We want the density of TiMoGe2 (P-6m2) to come to 7.272 g/cm³, within 0.007 g/cm³, by changing the biaxial strain in the (0001) plane. Calculations with optB88-vdW in CP2K 2026.2 show when it does. Keep in mind that runs can be done at 0, +0.8, +1.6 and +2.4 % and nowhere in between.

A first run at +2.4 % gives 7.133 g/cm³. The current value is too low. Since stretching a crystal usually lowers its density, we choose +1.6 %, and the result is 7.182 g/cm³.

Draw a straight line through the last two results: it hits the target near +0.13 %. The nearest setting we can use is 0 %, and it gives 7.274 g/cm³. This meets the target within the tolerance, and the search ends.

The runs described above appear below in the same order as they were made.

| strain (%) | density (g/cm³) |
|---|---|
| 2.4 | 7.133 |
| 1.6 | 7.182 |
| 0 | 7.274 |